At what thickness of a film with (11-20) faces does the ionisation energy of Al2CS (R3m) reach 5.02 eV, within 0.01 eV? To be settled by r2SCAN+D3(BJ) calculations in GPAW 26.7.0. Before these runs the structures were relaxed with a different method, PBE. The available settings are 3.5, 6.9, 10.4 and 13.8 Å. No runs are possible between or beyond them.

The first calculation, at 6.9 Å, comes out at 4.99 eV. Result below target, direction not yet known. A further run at 10.4 Å gives 4.90 eV.

The value moved the wrong way. Switched to the opposite side, 3.5 Å, which gives 5.02 eV. That meets the target of 5.02 eV within tolerance. No further runs needed.